**Selection of crystals that contain carbon by volume per atom**

Which of 13 crystals that contain carbon has a volume per atom of 14.2 Å³, within 0.7 Å³? The volume per atom is calculated for one candidate at a time with PBE in VASP 6.6.1. For each candidate the mean atomic mass is known beforehand:

```
candidate            mean atomic mass (u)
CsC2 (P3_121)                       52.31
HfC3 (I4/mmm)                       53.63
ZrTi3C4 (Cmmm)                      35.36
HfC (Imm2)                          95.25
Pb2C (antifluorite)                142.14
B3C2Br (P4mm)                       22.73
SiC7 (P3_1)                         14.02
HfC4 (I4/mmm)                       45.31
BC (I4_122)                         11.41
Ti4RuC (P4/nmm)                     50.76
GaC4 (Im-3m)                        23.55
BiC (rock salt)                    110.50
B2C (P-3m1)                         11.21
```

In earlier results for crystals that contain carbon, those with a higher mean atomic mass mostly showed a larger volume per atom. Candidates are chosen with this in mind.

CsC2 is taken first and gives 33.4 Å³.

Too high, so the search turns to a lower mean atomic mass, choosing B2C (11.21 u), which gives 6.3 Å³.

A straight line through the last two results puts the target at a mean atomic mass of about 23.19 u. Of those left, GaC4 comes nearest (23.55 u) and gives 10.4 Å³.

From the last two results, a linear estimate gives a mean atomic mass of about 34.99 u. The closest candidate left is ZrTi3C4 (35.36 u), which gives 10.9 Å³.

To raise the result, Ti4RuC, with a higher mean atomic mass of 50.76 u, is calculated next: 14.2 Å³.

This meets the target of 14.2 Å³ within the tolerance, so the crystal is the one looked for.